At which pressure does the mean nearest-neighbour distance of MgAl2O4 (spinel) reach 1.9068 Å, within 0.0008 Å? We answer this with rigid-ion Morse calculations in LAMMPS. The accessible settings are restricted to 0, 1.5, 3 and 4.5 GPa.

We begin at 0 GPa and obtain 1.9169 Å. The value is too high. Since pressure usually brings the atoms closer together, the next setting is 3 GPa, which gives 1.9086 Å. The step went the right way but not far enough, so 4.5 GPa follows. It gives 1.9047 Å. No available setting reaches the target of 1.9068 Å within tolerance. The results for the neighbours 3 GPa and 4.5 GPa lie on either side, with 3 GPa closest at 1.9086 Å. A straight line between them meets the target at about 3.7 GPa.